## Finding a crystal with a chosen maximum zone-centre phonon frequency without LO shift among crystals that contain antimony

The aim is to find which of 10 crystals that contain antimony has a maximum zone-centre phonon frequency without LO shift of 173.9 cm⁻¹ to within 7.0 cm⁻¹. Candidates are taken one at a time and calculated with PET-MAD-S 1.6+D3(BJ) in UPET. For every candidate we already know the mean atomic mass, as listed below.

| candidate | structure | mean atomic mass (u) |
|---|---|---|
| Al4BSb5 | Imm2 | 72.75 |
| Ga5Sb2P3 | R3m | 68.51 |
| In7Sb4P3 | R3m | 98.84 |
| CuBiSbCl | P3m1 | 107.43 |
| Mg3SbP | P3m1 | 45.13 |
| BiSbTe2Se | C2/m | 132.98 |
| Al3Sb2As | P3m1 | 66.56 |
| Sb2TeSe2 | R-3m | 105.81 |
| In4SbP3 | Amm2 | 84.25 |
| SbAsTe2Se | Cm | 106.17 |

In crystals that contain antimony, as earlier results show, the maximum zone-centre phonon frequency without LO shift mostly decreases as the mean atomic mass becomes higher. This served as our guide in the search.

The search begins with Mg3SbP. Its maximum zone-centre phonon frequency without LO shift is 311.9 cm⁻¹. Too high, so we move to a higher mean atomic mass. The candidate In4SbP3 has 84.25 u and gives 313.0 cm⁻¹. The result for In4SbP3 moved away from the target, against the rule of thumb, so the mean atomic mass is not all that counts. We continue the search. To bring the value down, we take CuBiSbCl, which has a higher mean atomic mass (107.43 u). This gives 198.6 cm⁻¹. Since the value is too high, the next choice is BiSbTe2Se, with a higher mean atomic mass of 132.98 u. Its result is 173.9 cm⁻¹. This crystal therefore meets the requirement, which completes the search after four runs.